The question is which of 11 crystals that contain germanium has a minimum direct gap of 0.44 eV, within 0.10 eV. The minimum direct gap is calculated one candidate at a time with PBE in the unnamed plane-wave code.

The table below gives the mean nearest-neighbour distance of each candidate, taken from earlier calculations.

```
candidate          mean nearest-neighbour distance (Å)
YNbSiGeS8 (I-4m2)                                 2.27
Si9Ge (R3m)                                       2.37
GeSn2Te2Se (P3m1)                                 2.95
ZrGeO4 (Cmmm)                                     1.96
Ge3Sn3N8 (R3)                                     1.91
Ag4GeCS6 (Cm)                                     2.13
Mg4SiGe3N8 (P1)                                   1.89
SiGeO4 (Pmmm)                                     1.83
GeO2 (C222_1)                                     1.75
SiGeN2O (Cm)                                      1.71
Si9Ge3N16 (P1)                                    1.75
```

Among crystals that contain germanium, a larger mean nearest-neighbour distance mostly goes with a smaller minimum direct gap. The search uses this rule to choose the next candidate.

The calculation for YNbSiGeS8 comes first. It yields 0.71 eV.

The value is above the target. The next candidate needs a larger mean nearest-neighbour distance. Si9Ge has 2.37 Å and gives 1.33 eV.

Contrary to expectation, Si9Ge moved the result away from the target. The mean nearest-neighbour distance is only a rough guide. To bring the value down toward the target, we take GeSn2Te2Se, with a larger mean nearest-neighbour distance of 2.95 Å. Its result is 0.38 eV.

This matches the target of 0.44 eV within the tolerance. It is the crystal that was sought.